Band gap of YAl2InO6 (R32) as a function of biaxial strain in the (0001) plane: locating a target value

For YAl2InO6 (R32), the biaxial strain in the (0001) plane is sought at which the band gap equals 2.35 eV within 0.01 eV. The search uses PBE as implemented in VASP. It should be borne in mind that the workflow permits runs at -3, -2, -1 and 0 % alone.

Run one is made at 0 % and gives 2.23 eV. Next is −1 %, which gives 2.35 eV. It was chosen because the first run, at an extreme of the range, gave a value below the target, so only one side of the range was left to search. The result is within tolerance, which concludes the search.